Matching a target effective hole mass within crystals that contain tellurium

A crystal is sought among 12 crystals that contain tellurium whose effective hole mass lies within 0.030 mₑ of 0.269 mₑ. The candidates are calculated in turn with r2SCAN+rVV10, run in VASP 6.6.1. The structures were not relaxed with the method used here but were obtained earlier with PBE+D3(BJ). Earlier calculations have already determined the minimum direct gap of each candidate. These values are listed here.

```
candidate    structure  minimum direct gap (eV)
BiSb3Te2Se4         Pm                    0.442
WMoTeSe3        Pmn2_1                    1.028
In3TeSeS            Cm                    0.688
Ga3InTe2Se2       P3m1                    0.642
Ga6In2TeSe7       P3m1                    0.770
GaIn5Te2Se4         Cm                    0.457
Ga2TeSe          P-6m2                    0.514
ScInTeSe2          R3m                    1.552
MoTeSe             R3m                    1.433
Mo2TeS3           Imm2                    0.711
In4TeSeS2           Cm                    0.871
Bi2TeSe2          R-3m                    0.778
```

Among crystals that contain tellurium, earlier results show a common trend: the larger the minimum direct gap, the larger the effective hole mass, in most cases. This trend directs the search.

For MoTeSe, chosen first, the result is 0.982 mₑ.

The last value is too high. Choosing a smaller minimum direct gap leads to In4TeSeS2, with a minimum direct gap of 0.871 eV, which gives 0.259 mₑ.

This crystal is the one sought, and the search ends.